**BN (wurtzite): steering its band gap with the isotropic strain**

Calculations with PBEsol in the unnamed code are used to find the isotropic strain at which the band gap of BN (wurtzite) comes to 5.07 eV, within 0.01 eV. The available runs cover 0, +0.6, +1.2, +1.8, +2.4 and +3 % and nothing in between.

A first run at +2.4 % returns 5.11 eV.

The result lies above the target, and one run cannot tell whether to raise or lower the setting. A second run at +3 % probes this and gives 5.14 eV.

A straight line through the last two runs reaches the target at about +1.60 %. The nearest available setting is +1.8 %, which gives 5.07 eV.

This lies close enough to the target to end the search.